# Screening of crystals of space group Cm for a chosen mean nearest-neighbour distance

Which of 14 crystals of space group Cm reaches a mean nearest-neighbour distance of 2.43 Å? A deviation of up to 0.03 Å is accepted. The candidates are calculated one after the other, using AM05 in VASP 6.6.1. For each candidate, the mean atomic mass is already known. It is given below.

| candidate | mean atomic mass (u) |
|---|---|
| Y2AlGa3N6 | 41.50 |
| GaAlAs2 | 61.64 |
| TiSn3Se2S6 | 62.86 |
| TaNbP4 | 66.29 |
| InTlN2 | 86.80 |
| Mo3Si5Ge | 55.66 |
| Y2Sc3AlN6 | 35.31 |
| HfSn3Se2S6 | 73.74 |
| Al3InSb2AsP | 68.15 |
| Al5Sb4As | 69.69 |
| Si3GeC4 | 25.62 |
| TaNbAsP | 94.94 |
| WMoSi2Ge2 | 80.20 |
| Sc2Sn2Se5 | 80.24 |

Guide for the search: earlier results for crystals of space group Cm. In these, the mean nearest-neighbour distance is mostly larger where the mean atomic mass is higher.

TaNbAsP is calculated first. It gives 2.53 Å. The value lies above the target. So the next candidate should have a lower mean atomic mass. Sc2Sn2Se5 is chosen, at 80.24 u. Its result is 2.70 Å. With Sc2Sn2Se5, the value moved the wrong way. So the mean atomic mass alone does not decide the outcome. Since the value is too high, GaAlAs2 follows. Its mean atomic mass of 61.64 u is lower. The calculation gives 2.45 Å. This is the crystal looked for. The search concludes.